## Selecting one of the crystals that contain gallium by its elastic constant C33

Which of 12 crystals that contain gallium has an elastic constant C33 of 257.42 GPa, within 7.00 GPa? The elastic constant C33 is calculated one candidate at a time with PBEsol in VASP 6.6.1.

The volume per atom of each candidate is known from earlier calculations:

| candidate | structure | volume per atom (Å³) |
|---|---|---|
| Ga4Sb2AsP | I-42m | 24.824 |
| Ga5InAs6 | P31m | 23.510 |
| Ga4C3 | R-3m | 12.252 |
| GaIn2Sb2As | P3m1 | 30.502 |
| Ga2InAsP2 | I-4m2 | 22.655 |
| Ga2SiS | I-42d | 21.297 |
| Al2Ga2InAs5 | R3m | 23.861 |
| Al3Ga2As4P | I-4m2 | 22.316 |
| GaAuTe2 | I-42d | 29.487 |
| AlGaO3 | R-3 | 9.139 |
| Al2GaAsN2 | P3m1 | 13.746 |
| Ga3In2As4P | R3m | 24.321 |

The choice is guided by earlier results for crystals that contain gallium. In these, the elastic constant C33 is mostly lower where the volume per atom is larger.

First candidate: Ga2InAsP2. Result: 112.19 GPa.

To bring the value up, a crystal with a smaller volume per atom is chosen. This is Ga4C3 (12.252 Å³), which gives 259.18 GPa.

This meets the target of 257.42 GPa. The search ends here.